## Searching among crystals that contain chromium for a given maximum zone-centre phonon frequency without LO shift

We look among 12 crystals that contain chromium for one with a maximum zone-centre phonon frequency without LO shift of 284.88 cm⁻¹, within 20.00 cm⁻¹. The candidates are calculated one after the other with PET-OMat-S, using UPET. Previous calculations provide the mean nearest-neighbour distance of each candidate, and the table below gathers them together.

| candidate | mean nearest-neighbour distance (Å) |
|---|---|
| CrMoSi2 (P2_1) | 2.39 |
| VCrS4 (Cmmm) | 2.32 |
| CrMoTe6 (Fm-3m) | 2.67 |
| CrWN2 (P-3m1) | 2.09 |
| Nb2CrWN4 (Amm2) | 2.17 |
| CrCd2NiPt2 (R3m) | 2.65 |
| TiCrSb2 (P-3m1) | 2.75 |
| Hf4NbCrN6 (P-3m1) | 2.20 |
| CrNi4 (I4/m) | 2.46 |
| VCrN2 (P6_3/mmc) | 2.04 |
| Cr2Si (P-3m1) | 2.45 |
| CrB2 (P6/mmm) | 1.91 |

Among crystals that contain chromium, a larger mean nearest-neighbour distance has mostly gone together with a lower maximum zone-centre phonon frequency without LO shift in earlier results, and this is used to choose among the candidates.

For the first candidate, CrCd2NiPt2, the maximum zone-centre phonon frequency without LO shift comes out at 168.75 cm⁻¹.

As the result lies below the target, the next choice is CrNi4, with a smaller mean nearest-neighbour distance of 2.46 Å. It gives 283.25 cm⁻¹.

This crystal is therefore the one we were looking for, and no further candidates need checking.